We looked for the biaxial strain in the (0001) plane that brings the volume per atom of HfMoCN (P3m1) to 10.751 Å³, with a tolerance of 0.030 Å³, using PBEsol in VASP. The calculations could be done at -3, -2, -1 and 0 % only.

The first run, at 0 %, gives 10.937 Å³. So far the value is too high. We know that stretching a crystal usually gives it more volume, so the next step was -1 %, which gave 10.754 Å³. That is within the tolerance, so the search stops here.